We had 17 crystals of space group P2/m and wanted one with an effective hole mass of 1.1 mₑ, give or take 0.1 mₑ. Each candidate took its own PBE+D3(BJ) calculation in VASP, one after the other. From earlier calculations we already had the band gap of each candidate, listed below.

| candidate | band gap (eV) |
|---|---|
| GaAgH4O4 | 0.95 |
| AgAsH4O4 | 0.98 |
| InAgI4 | 0.53 |
| ZrTiN2Cl2 | 1.05 |
| MgZnBr4 | 3.30 |
| Ga2Te2ICl | 1.48 |
| Hf3SnS8 | 0.44 |
| Al4Se3S3 | 0.56 |
| Ga4TeSe3 | 0.55 |
| Sn2Se3S | 0.53 |
| Bi4Se3S3 | 0.34 |
| NbGaO4 | 2.44 |
| SiSnS4 | 0.59 |
| MnPbI2Cl2 | 1.64 |
| BiSbTeSeS | 0.59 |
| ZrHfSe2S2 | 0.30 |
| AgSbH4O4 | 0.82 |

For crystals of space group P2/m, earlier results suggested that when the band gap was larger, the effective hole mass was mostly larger too. That steered the choice. Our first calculation was for Sn2Se3S and gave an effective hole mass of 0.7 mₑ. It was too low, so we went for a crystal with a larger band gap. That was ZrTiN2Cl2, at 1.05 eV, and it came out at 0.8 mₑ. Going by a straight line through the two latest results, we wanted a band gap near 2.61 eV. That pointed to NbGaO4, with 2.44 eV, which gave 1.3 mₑ. A straight line through the last two results put the target at a band gap of about 1.88 eV. Of the crystals left, MnPbI2Cl2 came nearest, with 1.64 eV, and it gave 1.1 mₑ. So this was the crystal we had been looking for.